The question addressed here is which biaxial strain in the (0001) plane brings the band gap of GeTe (R3m) to 0.640 eV, to within 0.010 eV, and it is answered by a series of PBE calculations with CP2K. Only the settings -2, -1, 0, +1 and +2 % are admissible in the runs, which means that the search proceeds over these values alone.

The search opens with a run at 0 %, which gives 0.568 eV.

The result lies below the target. One run alone does not reveal the direction in which to move, so we try -1 % next and obtain 0.513 eV.

Fitting a straight line to the last two results suggests a setting of about +1.3 %. The run at +1 %, which is closest to this estimate, gives 0.621 eV.

Since the previous step was in the right direction but too short, we proceed to +2 %, where the result is 0.672 eV.

No available setting meets the tolerance. The target of 0.640 eV lies between the results for the neighbouring settings +1 % and +2 %, but neither comes close enough. The closer of the two is +1 %, with 0.621 eV, and a straight line between the two results reaches the target at about +1.4 %.